Among 13 crystals that contain aluminium, we searched for one with a bulk modulus of 85.5 GPa, within 5.0 GPa, calculating the bulk modulus with SevenNet-0 in SevenNet for one candidate at a time. For each candidate, the formation energy had been obtained in earlier calculations. These values are shown below.

| candidate | formation energy (eV/atom) |
|---|---|
| EuAlGa3 (I4mm) | -0.4328 |
| AlCuPd2 (Pmma) | -0.5790 |
| Al2CoRh (P4/mmm) | -0.8634 |
| YAlO3 (R-3) | -3.2010 |
| ScMn2AlAs (I4mm) | -0.4494 |
| TiAlO3 (R3c) | -2.8700 |
| AlGa4As5 (Imm2) | -0.3809 |
| YAlIn2N4 (Cmmm) | -0.5391 |
| Al3Co2CuRu2 (P2/m) | -0.3909 |
| AlInO3 (R32) | -2.2262 |
| Al2AsP (P3m1) | -0.5663 |
| Li2Al2SiGe3O12 (P1) | -2.2925 |
| Al3CuAg (P3m1) | -0.0869 |

For crystals that contain aluminium, earlier results indicated that the bulk modulus was mostly lower when the formation energy was higher. The choice of candidates followed this trend.

The first candidate was Al2CoRh, with a calculated bulk modulus of 187.6 GPa.

This result was too high, so a crystal with a higher formation energy was taken next: AlGa4As5, with -0.3809 eV/atom, gave 60.0 GPa.

From a straight line through the two latest results, the target was expected near a formation energy of -0.4773 eV/atom. We therefore calculated ScMn2AlAs, with -0.4494 eV/atom, and obtained 83.5 GPa.

The result met the target of 85.5 GPa within the tolerance, and this crystal was taken as the one sought.